The task is to identify which of 11 crystals of four elements has a band gap within 0.1 eV of 0.8 eV, calculating the band gap with PBEsol in SIESTA 5.4.2 for one candidate at a time. Lattice parameters and atomic positions were fixed at the values from an r2SCAN relaxation.

The following table gives the known mean atomic mass of every candidate.

```
candidate   structure  mean atomic mass (u)
Ba3Nb2PbO9   P6_3/mmc                    63
Al8CoNi4Rh       P2/m                    44
Cs2AuPI6       P4/mmm                   126
CaSn2PbO6        Pmm2                    58
GaPbBiTe4       I-4m2                   142
Cs2GaAuI6      P4/mmm                   129
TiAl2PbO6         R32                    41
BaSn2PbO6        Amm2                    68
Si3Ge2SnN8         Cc                    33
ZrWSi2Ge2        Amm2                    79
ZrIn2PbO6         R32                    62
```

Earlier results for crystals of four elements show that those with a higher mean atomic mass mostly have a smaller band gap. This guides the choice of candidates.

First, CaSn2PbO6 is calculated. Its band gap is 1.1 eV.

Too high. Next is BaSn2PbO6, whose mean atomic mass is higher at 68 u. Result: 0.9 eV.

This crystal meets the target of 0.8 eV, and the search stops here.